We're looking among 12 films that contain boron for one with an electron affinity of 3.935 eV, to within 0.070 eV. We work through them one by one, using PBE in GPAW. The table below collects the band gap of the candidates, as found in earlier calculations.

```
candidate        crystal structure                    film  band gap (eV)
B3AsN2(100)                   Imm2                   5.7 Å           2.60
Rb3B3H8F4(001)                   –  10 Å, F at the surface           5.25
CsBSe3(001)                 P2_1/c                   6.1 Å           1.55
InBSbP(11-20)                 P3m1                   5.9 Å           0.27
BAs(110)               zinc blende                   8.5 Å           0.47
BSb(110)                         –  8 Å, Sb at the surface           0.24
B2AsN(010)                      Cm                   7.0 Å           0.50
InB2Sb3(100)                  Imm2                   7.9 Å           0.33
Al2B3As5(100)                   C2                  16.5 Å           0.95
B2PN(11-20)                   P3m1                   7.2 Å           1.03
CaPbB4C4(100)                 I422                   8.1 Å           0.49
AlInBAs3(11-20)               P3m1                   5.9 Å           0.26
```

So to pick the next candidate, we lean on what earlier results show for films that contain boron: those with a larger band gap mostly have a smaller electron affinity. Starting with InBSbP(11-20), the result is 4.590 eV. The value being too high, the search turns to B2PN(11-20), which has a larger band gap (1.03 eV). Its calculated value is 3.904 eV. This crystal fits, and the search ends after two runs.